We search among 10 crystals that contain silicon for one with a mean nearest-neighbour distance of 2.44 Å. A difference of 0.03 Å is allowed. Each candidate is calculated in turn with Tersoff in LAMMPS.

The mean atomic mass is already known for every candidate. The table lists it.

| candidate | mean atomic mass (u) |
|---|---|
| Si13Ge (R3m) | 31 |
| SiGe (Imm2) | 50 |
| SiO2 (P4_12_12) | 20 |
| Si6Ge (R3m) | 34 |
| Si5Ge3 (P3m1) | 45 |
| SiGe3 (P-4m2) | 61 |
| SiGe5 (I-4m2) | 65 |
| Si6C (R3m) | 26 |
| SiO2 (P6_422) | 20 |
| Si5C3 (P-43m) | 22 |

Earlier results for crystals that contain silicon show a pattern. Those with a higher mean atomic mass mostly have a larger mean nearest-neighbour distance. We use this to choose the next candidate. Our first choice is SiO2 (P4_12_12). The calculated mean nearest-neighbour distance is 1.64 Å. This lies below the target. So we move to a higher mean atomic mass. SiGe3 has 61 u and gives 2.42 Å. It is within the tolerance, so the search ends with this crystal.